This search goes through 17 crystals that contain oxygen to find one with a density of 8.20 g/cm³, within 0.20 g/cm³. The density is calculated with PBEsol+D3(BJ)+ATM in GPAW, one candidate at a time.

We already know the mean atomic mass of all candidates. It is listed below.

```
candidate                  mean atomic mass (u)
BaTiO3 (P4mm)                             46.64
SrFeO3 (cubic perovskite)                 38.29
CaO (rock salt)                           28.04
MgO2 (R-3m)                               18.77
BiO (R3m)                                112.49
SnO (P4/nmm)                              67.35
SrO (rock salt)                           51.81
PbZrO3 (cubic perovskite)                 69.28
CoO (rock salt)                           37.47
TiO (WC type)                             31.93
CuO (Cccm)                                39.77
SrNbO3 (cubic perovskite)                 45.70
Ti2O (CdI2 type)                          37.24
BaPbO3 (cubic perovskite)                 78.51
CdO2 (CdI2 type)                          48.14
TiO (Pm-3m)                               31.93
NiO (rock salt)                           37.35
```

What do earlier results for crystals that contain oxygen tell us? Mostly, a higher mean atomic mass goes together with a higher density, and we will let this guide the choice.

The first candidate is SrFeO3, and its density comes out as 5.90 g/cm³.

That falls short, so the next candidate is PbZrO3, with a higher mean atomic mass of 69.28 u. Its result is 8.27 g/cm³.

This is the crystal we were looking for, so the search is finished.